We want to know the biaxial strain in the (100) plane at which ZrTiO4 (Cmmm) has a volume per atom of 11.91 Å³, to within 0.03 Å³. The runs below were done with PET-MAD-S 1.6 in UPET. Keep in mind that runs exist for -1.6, -0.8, 0, +0.8 and +1.6 % only.

The first run, at 0 %, gives 11.62 Å³. The value so far is too low. Since stretching a crystal usually gives it more volume, the next run moves to +0.8 %, which gives 11.76 Å³. Drawing a straight line through the last two results, we expect the target at about +1.66 %. The run at +1.6 %, the nearest setting we can use, gives 11.91 Å³. That is close enough to the target of 11.91 Å³, and the search ends after three runs.